This section describes a search for the share of S replaced by Se that brings the ionisation energy of HfS2 (single layer) to 6.258 eV, within a tolerance of 0.040 eV. All runs used PBE in GPAW. The setting can take only the values 0, 16.7, 83.3 and 100 %, and no other values were available for the calculations.

A first run at 100 % gives 5.567 eV.

Because the first run was made at an extreme setting and its value came out too low, the search can move in one direction only. With 16.7 %, the result is 6.237 eV. That result lies within the tolerance, so the search stops after two runs.